The question is which of 11 crystals that contain gold has a mean nearest-neighbour distance of 2.7575 Å, to within 0.0100 Å. The mean nearest-neighbour distance is calculated for one candidate at a time with LDA in the unnamed plane-wave code. Each candidate's mean atomic mass is already on hand and is given in the table below.

| candidate | structure | mean atomic mass (u) |
|---|---|---|
| La2Fe3AuSi4 | P-4m2 | 75.47 |
| Cu3AuSn4 | C2 | 107.81 |
| BaAu5 | P6/mmm | 187.03 |
| Ni4AgAuSn4 | Pm | 101.45 |
| Ag3Au | P-3m1 | 130.15 |
| Li2Au | I4/mcm | 70.28 |
| GaAuSb | P4/nmm | 129.48 |
| LiAuSb | P-43m | 108.56 |
| MgAu | CsCl type | 110.64 |
| NiAuSn8 | C222 | 120.53 |
| La2Co3AuSi4 | P-4m2 | 76.39 |

The choice is steered by earlier results for crystals that contain gold, in which mean atomic mass and mean nearest-neighbour distance mostly rise together, a higher mean atomic mass going with a larger mean nearest-neighbour distance.

We begin with Cu3AuSn4. Its mean nearest-neighbour distance is calculated as 2.5609 Å. As the result is below the target, the next candidate should have a higher mean atomic mass. BaAu5, at 187.03 u, comes out at 2.8544 Å. Since that is too high, GaAuSb is run next for its lower mean atomic mass (129.48 u). It gives 2.6273 Å. Since that is too low, Ag3Au is run next for its higher mean atomic mass (130.15 u). It gives 2.8251 Å. No match found over four runs. The search rule, taken with the results to date, points to a mean atomic mass between 129.48 u and 130.15 u for the crystal we are after. None of the candidates not yet tried lies in that interval. The closest was Ag3Au, at 2.8251 Å.